At which pressure does the change in volume per atom of KTaO3 (cubic perovskite) reach -4.72 %, within 0.30 %? I answer this with PET-OMat-S calculations in UPET. Runs are available at 5, 10, 15 and 20 GPa and at no other setting.

At 15 GPa, the first result is -6.67 %. I am below the target and do not yet know in which direction to go. At 5 GPa I get -2.52 %.

According to a linear estimate from the last two runs, about 10.3 GPa should hit the target. The nearest available choice is 10 GPa. It yields -4.71 %. That is close enough to -4.72 %, and the search ends.